Which of the crystals that contain tin reaches a given band gap

Using TASK in GPAW 26.7.0, we work through 15 crystals that contain tin, one at a time, in search of a band gap of 1.28 eV within 0.10 eV. The crystal structures come from an earlier relaxation with r2SCAN.

For all candidates, the mean atomic mass is known in advance, as the following table shows.

```
candidate                   mean atomic mass (u)
SiGe2SnO8 (Pm)                                35
SnPb2Te2Se (P-3m1)                           145
Si7Sn (I-42m)                                 39
Hf2SnPbO6 (Amm2)                              78
Ge11Sn5 (P3m1)                                87
In2CdSnP4 (I-42m)                             73
ZnCdSn2As4 (I-4)                              89
SrSnO3 (cubic perovskite)                     51
SiGeSn2O8 (I-4)                               39
CsSnBr3 (cubic perovskite)                    98
SiGeSn2O8 (Cmm2)                              39
TiGeSn2O8 (Cmm2)                              40
SnPb5Se3S3 (Cm)                              124
Si2Ge4SnPb (I-4)                              84
MnSnO3 (R-3)                                  44
```

For crystals that contain tin, earlier results link a higher mean atomic mass to a mostly smaller band gap, and the search relies on this link.

We begin with SnPb5Se3S3, which gives 1.12 eV. This is too low, so we turn to a crystal with a lower mean atomic mass: CsSnBr3, with 98 u, which gives 1.30 eV. With this value within the tolerance, the search has found its crystal after two runs.